**Searching crystals of space group P6_3/mmc for a wanted elastic constant C33**

Using PBE in VASP, candidates among 10 crystals of space group P6_3/mmc are calculated one by one until one has an elastic constant C33 within 6.0 GPa of 146.4 GPa.

Known mean nearest-neighbour distances of the candidates, from earlier calculations, are listed below.

```
candidate  mean nearest-neighbour distance (Å)
Na3Sb                                   3.1357
InCuSe2                                 2.3986
Zn2In2O5                                2.0433
Na3P                                    2.8885
GaAgO2                                  2.0489
AlInS3                                  2.4418
Li3As                                   2.5480
Na3As                                   2.9632
CuInS2                                  2.2666
KLiS                                    2.7290
```

Earlier results for crystals of space group P6_3/mmc show that those with a larger mean nearest-neighbour distance mostly have a lower elastic constant C33. This guides the choice of the next candidate.

1. First comes CuInS2. Its elastic constant C33 is 196.2 GPa.
2. Above the target: a larger mean nearest-neighbour distance is needed, and AlInS3, at 2.4418 Å, gives 147.3 GPa.

Result: AlInS3 has the sought value, 147.3 GPa, found after two runs.